Finding a target minimum optical phonon frequency among crystals of space group Cm

The task is to find, among 11 crystals of space group Cm, a crystal with a minimum optical phonon frequency of 115 cm⁻¹, within 4 cm⁻¹. Candidates are calculated one after another with PET-OMAD-S in UPET. The table below lists the bulk modulus of every candidate, taken from earlier calculations.

```
candidate   bulk modulus (GPa)
Si11Sn                      82
Mg6Cd2SeS7                  55
Al4SbAs2P                   65
Y3Sc4N7                    177
Hf2TaVC2                   171
SiPb2C                      55
Al4AsP3                     79
HfSi5Ge5C                   88
Si3GeSnC3                  140
TaWSi2Ge2                  179
GaIn4BAs6                   61
```

The choice is guided by earlier results for crystals of space group Cm, which show that those with a higher bulk modulus mostly have a higher minimum optical phonon frequency. We begin with SiPb2C, which gives 21 cm⁻¹. The value is below the target, which points to a higher bulk modulus. Accordingly, Hf2TaVC2 (bulk modulus 171 GPa) is calculated and gives 114 cm⁻¹. With this value the target of 115 cm⁻¹ is met within the tolerance, and this crystal is taken as the one sought.